The exercise asked at which biaxial strain in the (0001) plane the maximum zone-centre phonon frequency without LO shift of SrPtSb (P-6m2) reached 199.3 cm⁻¹, within 1.0 cm⁻¹. Calculations with PBEsol in VASP were used to answer it. Runs could be carried out only at -0.75, 0, +0.75 and +1.5 %, so the search was restricted to these settings.

We began at 0 % and obtained 191.4 cm⁻¹. As the first value was too low and its trend unknown, a second run was made at +0.75 %, which gave 183.1 cm⁻¹. According to a straight line through the two latest points, the target lay near -0.71 %. A run at -0.75 %, as close to this as possible, gave 199.9 cm⁻¹. This was within the tolerance of the target, and the search ended after three runs.